Calculations with revPBE in GPAW are carried out at several values of the share of Ga replaced by Al until the lattice parameter a of Ga8As7P (Cm) lies within 0.004 Å of 13.485 Å. The available runs are limited to the settings 0, 25, 62.5, 75 and 100 %.

The initial run is made at 0 % and gives 13.546 Å. At the extreme setting used first, the value was too high. This leaves only the settings on one side to be tried. The run at 62.5 % gives 13.485 Å. This falls within the tolerance of the target, so the search ends.